The question is at which pressure the density of W4MoC5 (Cm) reaches 14.30 g/cm³, within 0.04 g/cm³. Calculations with PET-MAD-S 1.6 in UPET provide the answer. Only the settings 0, 5, 10 and 20 GPa can be examined, as the runs are restricted to these values.

Starting at 0 GPa, the calculation gives 14.09 g/cm³.

Because pressure raises the density, a result that is too low points to the side of the range where 10 GPa lies, and the run at that setting gave 14.54 g/cm³.

According to a linear estimate from the last two runs, the target lies near 4.7 GPa. At 5 GPa, the nearest setting available, the calculation yields 14.31 g/cm³.

This lies within the tolerance, and the search ended there.